Among 9 crystals of space group Pm, we look for one whose band gap is 2.588 eV, to within 0.080 eV. Each candidate is calculated in turn with vdW-DF-cx, using SIESTA 5.4.2. The crystal structures had been relaxed beforehand with another method, PBEsol.

The table below gives the mean atomic mass of each candidate, which is known beforehand.

| candidate | mean atomic mass (u) |
|---|---|
| Ba2SrTi3O9 | 43 |
| Al2Ga2As3P | 56 |
| BaSrTi2O6 | 42 |
| Al2Ga2As3N | 54 |
| CoNi6PtSi8 | 52 |
| SiGe5N8 | 36 |
| Co3NiGe2 | 63 |
| Ni3Pt3Si5Ge | 81 |
| SiGe4SnN8 | 39 |

In earlier results for crystals of space group Pm, the crystals whose mean atomic mass is higher mostly have a band gap that is smaller. This trend guides the choice.

The first candidate is BaSrTi2O6, whose band gap comes out as 2.000 eV. The value falls short, so we pick SiGe5N8, whose mean atomic mass is lower at 36 u. It yields 2.547 eV. This crystal is therefore the one we were looking for.